# BP (wurtzite): mean nearest-neighbour distance controlled by shear strain between [1-100] and [11-20]

The mean nearest-neighbour distance of BP (wurtzite) is to be brought to 1.972 Å, within 0.001 Å, by varying the shear strain between [1-100] and [11-20]. Each run is a GFN1-xTB calculation in tblite 0.8.0. Runs are possible only at the following settings: 0, +2.25, +4.5 and +6.75 %.

The search starts at 0 %, which gives 1.979 Å. Since the first run sat at one end of the range and came out too high, only the settings on the opposite side are left. +2.25 % is next and gives 1.971 Å. The target 1.972 Å is met within the tolerance, and the search ends.